The target is a band gap of 0.295 eV for CdSnO2 (P2_1/m), within 0.040 eV, and the setting to find is the pressure. The runs used PBE in VASP 6.6.1. Settings other than 0, 2, 4 and 8 GPa cannot be run.

The first run, at 0 GPa, gives 0.596 eV. With the first run at the limit of the range giving a value that was too high, every remaining setting lies on one side of it. Next in line was 2 GPa, which gave 0.494 eV. A straight line through the last two runs reaches the target at about 5.9 GPa. The nearest available setting is 4 GPa, which gives 0.366 eV. Still short of the target in the right direction. A run at 8 GPa, further on, gives 0.165 eV. The search ends without a setting inside the tolerance. 4 GPa and 8 GPa are neighbours, and 0.295 eV falls between their results, yet both miss it. 4 GPa comes closest with 0.366 eV. Interpolating linearly between the two gives about 5.4 GPa for 0.295 eV.